We want the volume per atom of Sr2HfO4 (I4/mmm) to come to 15.14 Å³, within 0.04 Å³, by changing the biaxial strain in the (100) plane. Calculations with MACE-MPA-0 in MACE show when it does. The choice is limited to -1.6, -0.8, 0, +0.8 and +1.6 %, the only settings at which runs can be made.

The search begins at 0 %, which gives 15.52 Å³. Because stretching a crystal usually gives it more volume, a value that is too high points to −0.8 %. That run gives 15.34 Å³. A linear estimate from the last two runs points to about −1.69 %, so we run at −1.6 %, the closest setting, and get 15.15 Å³. This is within the tolerance, so the search stops here.

Here are all the runs from this text, in the order they were carried out.

```
strain (%)  volume per atom (Å³)
0                          15.52
−0.8                       15.34
−1.6                       15.15
```